The aim is to find the share of Ni replaced by Pd at which the density of Ni3C (R-3c) reaches 9.44 g/cm³, within 0.10 g/cm³. Calculations with r2SCAN in the unnamed plane-wave code are used to answer this. Calculations are available only at the settings 0, 16.7, 50, 83.3 and 100 %.

Starting at 100 %, the calculation produces 10.45 g/cm³.

First run: extreme setting, value too high. Only the settings on one side remain, so 83.3 % comes next. Result: 10.12 g/cm³.

A straight line through the last two runs reaches the target at about 49 %. The nearest available setting is 50 %, which gives 9.46 g/cm³.

That result is within the tolerance, and the search is complete after three runs.

The complete sequence of runs is shown in the table that follows, from first to last.

| share replaced (%) | density (g/cm³) |
|---|---|
| 100 | 10.45 |
| 83.3 | 10.12 |
| 50 | 9.46 |